Which of 10 films with (110) faces that contain nickel has a work function of 4.497 eV, within 0.030 eV? We calculate the work function for one candidate at a time. Each run uses PBE in CP2K 2026.2. We start from known values. The table shows the mean nearest-neighbour distance of each candidate, taken from earlier calculations.

| candidate | crystal structure | film | mean nearest-neighbour distance (Å) |
|---|---|---|---|
| NiS(110) | rock salt | 13.2 Å | 2.2938 |
| Hf2NiRu(110) | Heusler | 6.8 Å | 2.7041 |
| Al4Ni(110) | I4/m | 8.6 Å | 2.4741 |
| AlNi2Si(110) | – | 8 Å, Si at the surface | 2.4516 |
| NiPtSi(110) | I-4m2 | 7.8 Å | 2.3728 |
| NiPtSiGe(110) | P4mm | 7.0 Å | 2.4500 |
| NiPdSiGe(110) | Pmm2 | 9.3 Å | 2.4290 |
| ZnNi(110) | P4/mmm | 7.7 Å | 2.4887 |
| AlNi(110) | – | 8 Å, Al at the surface | 2.4511 |
| LuNiP(110) | half-Heusler | 6.1 Å | 2.4567 |

For films with (110) faces that contain nickel, earlier results link two properties. A larger mean nearest-neighbour distance mostly comes with a smaller work function. We pick candidates with this in mind.

1. First comes NiPtSi(110). The calculated work function is 4.969 eV.
2. This is too high. So we pick a crystal with a larger mean nearest-neighbour distance: ZnNi(110), with 2.4887 Å. It gives 4.512 eV.

The tolerance is met. We have found the crystal we were looking for.